The search looks for the biaxial strain in the (0001) plane that brings the density of MoN (P6_3/mmc) to 9.246 g/cm³ within 0.020 g/cm³, using r2SCAN calculations in the unnamed plane-wave code. Calculations can be run at -0.8, 0, +0.8 and +1.6 % and at no other settings.

Starting at 0 %, the result is 9.142 g/cm³.

The value is too low, and stretching a crystal usually lowers its density. The next setting is therefore −0.8 %, with a result of 9.246 g/cm³.

This is within the tolerance, so the search ends.